Which biaxial strain in the (001) plane gives MgZnAl4O8 (F-43m) a band gap of 4.197 eV within 0.010 eV? Calculations with PBE in VASP 6.6.1 answer this. The accessible settings are limited to 0, +0.75, +1.5 and +2.25 %.

The search begins at 0 %, with a result of 4.308 eV.

Since the first run, at the extreme setting, came out too high, the search can only move in one direction. +1.5 % comes next and gives 4.168 eV.

The target sits between the results for 0 % and +1.5 %. The intermediate setting +0.75 % gives 4.238 eV.

The search ends without a match. The results at +0.75 % and +1.5 %, which are neighbours among the available settings, bracket 4.197 eV, yet both fall outside the tolerance. +1.5 % comes closest, at 4.168 eV. Linear interpolation puts the target near +1.19 %.